### Reaching a target volume per atom in CoNiSiGe (Pmn2_1) by adjusting the biaxial strain in the (001) plane

The question is at which biaxial strain in the (001) plane the volume per atom of CoNiSiGe (Pmn2_1) reaches 12.42 Å³, within 0.02 Å³. Calculations with PET-OMat-S in UPET are used to answer it. Runs can be carried out at -3.6, -2.4, -1.2 and 0 %, and at no other setting.

The search begins at -1.2 %, which yields 12.54 Å³. The value so far is too high. It is known that stretching a crystal usually gives it more volume. The next run therefore uses -2.4 %, which gives 12.41 Å³.

With this value the target is reached within the tolerance. The search is complete. An interpolation between the runs places the exact value of 12.42 Å³ near -2.31 %.